### Working out the share of In replaced by Ga needed for a given mean nearest-neighbour distance in AlIn3P4 (Amm2)

What we set out to find was the share of In replaced by Ga that brought the mean nearest-neighbour distance of AlIn3P4 (Amm2) to 2.38 Å within 0.01 Å, using PBEsol calculations in Quantum ESPRESSO 7.5. Only the settings 0, 33.3, 66.7 and 100 % are admissible for the calculations.

The first run, at 0 %, gave 2.45 Å.

That first run, at the outermost setting, gave a value that was too high. Nothing lay past it, so we went the other way to 66.7 %, and the result was 2.38 Å. That was within the tolerance, so we stopped there.